The question is at which share of Zr replaced by Hf the band gap of La4Zr3O12 (R-3) reaches 4.26 eV, within 0.02 eV. Calculations with PBEsol in VASP answer it. Runs could be performed at 0, 33.3, 66.7 and 100 % and at no other settings.

The initial run at 33.3 % yields 4.06 eV. The value falls short of the target, and the way to go is not yet known. A run at 66.7 % gives 4.07 eV. Since the last step fell short in the right direction, the next run goes on to 100 % and gives 4.25 eV. This falls within the tolerance, which concludes the search.